Locating a target density for LaYScAlO6 (R3) by varying the biaxial strain in the (10-10) plane

For LaYScAlO6 (R3), the aim is a density of 5.338 g/cm³, within 0.009 g/cm³, and the quantity to be varied is the biaxial strain in the (10-10) plane. The calculations were carried out at the PBE level in VASP 6.6.1. Calculations are, however, available only at 0, +0.8, +1.6 and +2.4 %, so the answer must be drawn from these settings alone.

At 0 %, the calculation yields 5.458 g/cm³. It is known that stretching a crystal usually lowers its density. As the result obtained so far is too high, the search moves accordingly to +1.6 %, where the value is 5.343 g/cm³. With the target met to within the tolerance, nothing further is required.